Calculations with rev-vdW-DF2 in Quantum ESPRESSO are used to determine the pressure at which GePb2C (P3m1) attains a density of 8.736 g/cm³, to within 0.030 g/cm³. Runs are possible at no settings other than 0, 1, 2 and 4 GPa, so the question can be answered only to within the spacing of this set.

Starting at 0 GPa, one obtains 8.577 g/cm³. It is known that pressure raises the density. With the current value too low, this fixes the side on which the search must continue, and the run with 1 GPa returned 8.755 g/cm³. With this value inside the tolerance, the search comes to an end.